**Biaxial strain in the (001) plane required for a given volume per atom of Ni3PdSi2Sn2 (Pm)**

The biaxial strain in the (001) plane is sought at which Ni3PdSi2Sn2 (Pm) has a volume per atom of 15.170 Å³, with a tolerance of 0.006 Å³. Calculations with WC in SIESTA decide the question. Runs can be performed at -1.5, -1, -0.5 and 0 %, and at no other setting.

Run 1: at -0.5 %, result 15.259 Å³. It is known that stretching a crystal usually gives it more volume. With the present value too high, the next run uses -1.5 % and gives 15.172 Å³. The deviation from 15.170 Å³ is within the tolerance. The search is complete after two runs.